Using PBE0@PBE in GPAW 26.7.0, we calculate the band gap of 11 crystals of space group Pm that contain phosphorus one by one until a value of 1.8 eV, within 0.1 eV, is found. The crystal structures had been relaxed with PBEsol before these calculations. The mean atomic mass of each candidate is already known and is listed below.

| candidate | mean atomic mass (u) |
|---|---|
| AlInAsP | 62 |
| Al5GaP6 | 33 |
| AlGa3SbAs2P | 67 |
| Cs2PNO6 | 41 |
| Al2Ga2As3P | 56 |
| AlGaIn2As2P2 | 67 |
| Al3InP4 | 40 |
| Al3Ga2InP6 | 43 |
| TaPSe2O2 | 67 |
| AlGa2InAsP3 | 56 |
| Ga5InAs3P3 | 65 |

Earlier results for crystals of space group Pm that contain phosphorus show that those with a higher mean atomic mass mostly have a smaller band gap. This guides the choice of candidates. As the first candidate, Al2Ga2As3P has a band gap of 2.4 eV. To lower the result, we select AlInAsP, with a higher mean atomic mass of 62 u. Its value is 2.4 eV. Since the result exceeds the target, the next candidate has a higher mean atomic mass. This is AlGa3SbAs2P (67 u), which gives 1.8 eV. The search is thus complete after three runs, with this crystal as the result.